**A search of crystals that contain titanium for a given density**

Out of 12 crystals that contain titanium we seek one whose density is 3.468 g/cm³ to within 0.200 g/cm³, computing the density for one candidate at a time with PBE in VASP 6.6.1.

For every candidate, the mean atomic mass is known in advance:

```
candidate   structure  mean atomic mass (u)
CaMgTi4O8        Amm2                    27
Hf3Ti          P4/mmm                   146
LaTi2SbO6          R3                    45
TiAl5           P-3m1                    30
TiGaSb           Fdd2                    80
TiSi2C3         I-4m2                    23
Cs2TiWI6        P-3m1                   126
HfTiSiGeO8      I-4m2                    38
Zr3HfTi2N6       Amm2                    53
Ti2SnPb3O9         Pm                    65
TiGaNiCu         P4mm                    60
Ti2MoN3         P-3m1                    39
```

In earlier results for crystals that contain titanium, those with a higher mean atomic mass mostly also had a higher density. This trend is used to decide which candidate to try next. The first candidate is Ti2MoN3, with a density of 6.628 g/cm³. Since the value is too high, the next crystal should have a lower mean atomic mass. The choice is TiSi2C3, at 23 u, and it yields 3.398 g/cm³. The deviation is within the tolerance. The crystal sought has therefore been found after two runs.